I search for the pressure that gives AlInAsP (Pmm2) a mean nearest-neighbour distance of 2.4572 Å, within 0.0009 Å. The runs use PBE in Quantum ESPRESSO. Keep in mind that the setup allows 0, 0.5, 1 and 1.5 GPa and nothing else.

My first run is at 0 GPa. It gives 2.4759 Å.

At this point the result is too high, and pressure usually brings the atoms closer together. That points to 0.5 GPa, and the run there gives 2.4694 Å.

Going by a straight line through the last two points, the target lies at about 1.44 GPa. So I take 1.5 GPa, the nearest setting, which gives 2.4571 Å.

It falls within the tolerance, which ends the search after three runs.